This search goes through 11 crystals of three elements one at a time, calculating the band gap with LDA in PySCF 2.15.1, until one reaches 3.0 eV within 0.1 eV. All structures were relaxed with PBEsol before these calculations.

Known values of the mean atomic mass for the candidates are as follows.

| candidate | mean atomic mass (u) |
|---|---|
| LaScO3 (P3m1) | 46.4 |
| ZrTiCu2 (P4mm) | 66.5 |
| FeNiPt (P3m1) | 103.2 |
| HfSi5N8 (F-43m) | 30.8 |
| K2PdBr4 (P4/mmm) | 72.0 |
| GaAlN2 (Pmn2_1) | 31.2 |
| AlBN2 (P-4m2) | 16.5 |
| Ca5As3H (P6_3/mcm) | 47.4 |
| In2BiSb (P4mm) | 140.1 |
| Cs3Sb2Br9 (P-3m1) | 97.2 |
| Zn4SeS3 (P3m1) | 54.6 |

Going by earlier results for crystals of three elements, candidates with a higher mean atomic mass should mostly have a smaller band gap, so the choice is made on that basis.

1. First up is HfSi5N8: its band gap comes out at 3.2 eV.
2. The value is too high, so the next candidate, GaAlN2, has a higher mean atomic mass (31.2 u). It yields 3.0 eV.

This meets the target of 3.0 eV, so it is the crystal in question.